# Finding the biaxial strain in the (001) plane at which NbAlO4 (Pbcn) reaches a target minimum optical phonon frequency

The minimum optical phonon frequency of NbAlO4 (Pbcn) should come to 94.4 cm⁻¹, within 0.6 cm⁻¹. Calculations in the unnamed code with r2SCAN show at which biaxial strain in the (001) plane this happens. Runs are possible only at -2.4, -1.2, 0, +1.2 and +2.4 %.

The first run, at +1.2 %, gives 87.4 cm⁻¹. The value lies below the target, and a single point gives no direction. We therefore try 0 % and get 90.7 cm⁻¹. A linear estimate places the target at about -1.3 %. Since -1.2 % is the nearest available setting, the next run uses it and gives 93.2 cm⁻¹. The last step helped but did not go far enough. We push on to -2.4 %, which gives 94.8 cm⁻¹. This meets the target of 94.4 cm⁻¹ within the tolerance, and the search stops.